# Effect of strain along [110] under uniaxial stress on the volume per atom of GaAs (zinc blende)

This section determines, by MACE-MPA-0 calculations in MACE, the strain along [110] under uniaxial stress for which the volume per atom of GaAs (zinc blende) is 23.800 Å³, within 0.030 Å³. The setting can take only the values 0, +1.5, +3 and +4.5 %, and no others are available for calculation.

At 0 %, the first run yields 23.629 Å³. At this stage the result was too low. It is known that stretching a crystal usually gives it more volume. Accordingly, the search moved to +1.5 %, where the calculated value was 23.797 Å³. This satisfies the tolerance. In total the search comprised two runs.